## Finding the pressure that gives Li2TaNbO6 (R-3) the wanted volume per atom

For Li2TaNbO6 (R-3), the volume per atom is to be brought to 10.61 Å³, within 0.03 Å³, by varying the pressure. Calculations with PBE in SIESTA supply the values. Only the settings 0, 2, 4 and 8 GPa can be computed.

A first calculation at 0 GPa yields 10.93 Å³. So far the result is too high. It is known that pressure lowers the volume per atom. The search therefore moves to 2 GPa, which gives 10.77 Å³. By a linear estimate from the two most recent runs, the target lies at about 4.0 GPa. At 4 GPa, the nearest available setting, the result is 10.63 Å³. The search ends here, after three runs. The result is within the tolerance.